Among crystals of space group P-42m, a crystal with the wanted elastic constant C11

Goal: find, among 8 crystals of space group P-42m, a crystal whose elastic constant C11 is 76.66 GPa give or take 3.00 GPa. Method: PET-OMat-S, code: UPET, one crystal per run.

For each candidate, the mean nearest-neighbour distance is known from earlier calculations and is given in the following table.

```
candidate     mean nearest-neighbour distance (Å)
Cu2AuAsS4                                  2.3306
Al4As2PN                                   2.1659
Al4SbAs2P                                  2.4738
B4SbAs2P                                   2.0656
NaLi2ZrCuSe4                               2.5996
ZnIn2S4                                    2.4119
In4SbAs2P                                  2.6675
Ga4SbAs2P                                  2.4792
```

Earlier results for crystals of space group P-42m show that those with a larger mean nearest-neighbour distance mostly have a lower elastic constant C11. We use this to guide the choice among the candidates. First up is Al4SbAs2P, with a result of 96.97 GPa. To bring the value down we choose a larger mean nearest-neighbour distance: NaLi2ZrCuSe4 has 2.5996 Å and gives 42.57 GPa. The linear estimate says a mean nearest-neighbour distance of about 2.5208 Å. We pick Ga4SbAs2P, whose mean nearest-neighbour distance of 2.4792 Å is the closest available, and obtain 92.34 GPa. End of search, three runs in total. To reach 76.66 GPa, the crystal would need a mean nearest-neighbour distance between 2.4792 Å and 2.5996 Å, as both the results and the search rule indicate. None of the remaining untried candidates lies there. The closest value we obtained was 92.34 GPa, for Ga4SbAs2P.